The task is to find the strain along [001] under uniaxial stress at which PbS (rock salt) has a density of 7.788 g/cm³, within 0.010 g/cm³. Calculations with PBEsol in ABINIT provide the answer. Only the settings -1.5, -0.75, 0, +0.75 and +1.5 % are available for runs.

The search begins at +1.5 %, which gives 7.628 g/cm³. So far the result is too low. We know that stretching a crystal usually lowers its density. This tells us which side to search, and the next run uses 0 %, which gives 7.720 g/cm³. Still short of the target, you push on to -1.5 %. The result is 7.815 g/cm³. Drawing a straight line through the last two results puts the target near -1.07 %. The run at -0.75 %, the nearest setting, gives 7.767 g/cm³. No setting reaches the target of 7.788 g/cm³. The neighbouring settings -1.5 % and -0.75 % give results on either side of it, but neither lies within the tolerance. The closer one is -0.75 %, with 7.767 g/cm³. A straight line between the two results crosses the target at about -1.08 %.